The question is which biaxial strain in the (0001) plane gives MnFeCo3Ni3 (R-3m) a net spin moment per atom of 1.426 μB, allowing a deviation of 0.004 μB. I answer it with VASP 6.6.1, at the PBEsol level. For this question I am restricted to runs at -0.8, 0, +0.8 and +1.6 %.

Beginning with -0.8 %, I get 1.366 μB. I began at an extreme setting, and the value came out too low. That leaves the settings on a single side, and of these I take +0.8 % next. The result is 1.425 μB. This meets the target of 1.426 μB within the tolerance, so no further run is needed.